# Adjustment of biaxial strain in the (001) plane to meet a minimum direct gap specification for HgI (I4/mmm)

To find the biaxial strain in the (001) plane that brings the minimum direct gap of HgI (I4/mmm) to 1.59 eV (within 0.01 eV), a series of rev-vdW-DF2 calculations was run in VASP. Runs are available only at -3, -2, -1 and 0 %.

First, at 0 %: 1.63 eV. Too high at the extreme setting means every candidate left lies on one side of it. The next run uses -1 % and returns 1.59 eV. Since this is within tolerance, the search ends after two runs.